For HfSiC2 (R3m), at which pressure does the density come to 7.50 g/cm³ within 0.02 g/cm³? This is settled by PBE calculations in CP2K 2026.2. The set-up allows 0, 3, 6 and 9 GPa only, so any answer has to come from one of these.

At 0 GPa the calculation returns 7.24 g/cm³. Because pressure raises the density, and the current value is too low, 3 GPa is the setting to try next. It gives 7.37 g/cm³. The last two runs, joined by a straight line, point to roughly 6.0 GPa. Running at 6 GPa, the nearest available, gives 7.50 g/cm³. This is within tolerance, so the answer is 6 GPa, giving 7.50 g/cm³ against a target of 7.50 g/cm³. In all, three runs were needed.